## Search over biaxial strain in the (0001) plane for a chosen strain normal to the plane of SrCaCd4Sb4 (P-3m1)

At which biaxial strain in the (0001) plane does the strain normal to the plane of SrCaCd4Sb4 (P-3m1) come to -0.4 %, within 0.1 %? This was determined from PBEsol calculations in VASP. Runs can only be performed at the following settings: -1, -0.5, +0.5 and +1 %.

At -0.5 %, a value of 0.4 % is obtained.

The value so far is too high. Since a crystal that is stretched in a plane usually gets thinner across it, the next run uses +1 %, which gives -0.8 %.

A linear estimate from the last two runs puts the target at about +0.50 %. The closest setting available, +0.5 %, was used and gives -0.4 %.

That lies within the tolerance, and no further runs were needed.